It was to be found which of 13 crystals of space group P6_3/mmc that contain carbon reaches a maximum zone-centre phonon frequency without LO shift of 619 cm⁻¹, within 5 cm⁻¹. For this, the candidates were calculated one at a time with PBE, using the unnamed plane-wave code.

For each candidate the mean nearest-neighbour distance was known beforehand from earlier calculations, as shown in the following table.

| candidate | mean nearest-neighbour distance (Å) |
|---|---|
| AlW3C2 | 2.2443 |
| Ta3C2 | 2.1768 |
| Zr2SnC | 2.5145 |
| ScTl3C3 | 2.3736 |
| Ti2AlC | 2.3049 |
| Hf2SnC | 2.4854 |
| ScIn3C3 | 2.2907 |
| ScGa3C3 | 2.1014 |
| Ti2SnC | 2.3503 |
| Nb2SnC | 2.4032 |
| Zr3C2 | 2.2745 |
| TaC | 2.1443 |
| Nb2AlC | 2.3589 |

For crystals of space group P6_3/mmc that contain carbon, a larger mean nearest-neighbour distance has been found in earlier results to go mostly with a lower maximum zone-centre phonon frequency without LO shift. The choice was guided by this. For Ti2SnC, the first candidate, the maximum zone-centre phonon frequency without LO shift came out as 603 cm⁻¹. Too low, so the search moved to a smaller mean nearest-neighbour distance, choosing ScIn3C3 at 2.2907 Å. It gave 621 cm⁻¹. This crystal is therefore the one that was looked for, and the search was ended there.